The mean nearest-neighbour distance of VInN2Cl2 (Cm) is to reach 2.061 Å, within 0.001 Å, by a suitable choice of biaxial strain in the (100) plane. Calculations with PBE+D3(BJ) in VASP 6.6.1 find it. We may compute the crystal at -3, -2, -1 and 0 % and at no other setting.

Run 1, at 0 %, gives 2.066 Å. So far the result is too high, and stretching a crystal usually moves its atoms apart. This points to -2 %, which gives 2.058 Å. A straight line through the last two runs reaches the target at about -1.2 %. The nearest available setting is -1 %, which gives 2.062 Å. Close enough to 2.061 Å, within the tolerance. Done.